Determination of the pressure that gives Hg2PbP2 (P-4m2) a prescribed mean nearest-neighbour distance

This entry determines the pressure at which Hg2PbP2 (P-4m2) attains a mean nearest-neighbour distance of 2.7956 Å, within a tolerance of 0.0050 Å. The calculations use PBE and were run in VASP 6.6.1. Calculations can be performed only at the following settings: 0, 1.5, 3 and 6 GPa.

The search begins at 0 GPa, where the value obtained is 2.8511 Å. At this stage the result is too high. It is known that pressure usually brings the atoms closer together, and the search therefore moves to 3 GPa, where the value is 2.7974 Å. The result is thus close enough to the target, and the search is complete after two runs.